To find a minimum direct gap of 0.7 eV, within 0.1 eV, among 11 crystals of space group Cm, we evaluate the candidates one at a time with PBE in VASP.

Previous calculations fix the formation energy of every candidate. The table below gathers these results.

| candidate | formation energy (eV/atom) |
|---|---|
| Mg2ScGa3O8 | -2.352 |
| Ge2SnTe2Se | -0.181 |
| Al4GaSbP4 | -0.457 |
| Cd3Pb2TeSe4 | -0.474 |
| Ga8As7P | -0.354 |
| YAl2Ga4InN8 | -0.673 |
| MgCdSn2O6 | -1.678 |
| AlGaSbP | -0.276 |
| Al2Ga5InP8 | -0.429 |
| B6PN5 | -0.731 |
| La2LuAlO6 | -3.284 |

Earlier results for crystals of space group Cm show that those with a higher formation energy mostly have a smaller minimum direct gap, and this guides the choice of the next candidate.

1. The first candidate is Cd3Pb2TeSe4, and its minimum direct gap is 1.2 eV.
2. To bring the result down, the next candidate is AlGaSbP, whose formation energy of -0.276 eV/atom is higher. It gives 0.5 eV.
3. The last two results, joined by a straight line, reach the target at a formation energy of about -0.333 eV/atom. Next comes Ga8As7P, the closest left at -0.354 eV/atom, which gives 0.3 eV.
4. The calculation for Ga8As7P departs from the target instead of approaching it. Other factors besides the formation energy clearly play a part, and the search proceeds. To raise the result, the next candidate is Al4GaSbP4, whose formation energy of -0.457 eV/atom is lower. It gives 0.7 eV.

This matches the target of 0.7 eV, and the search stops after four runs.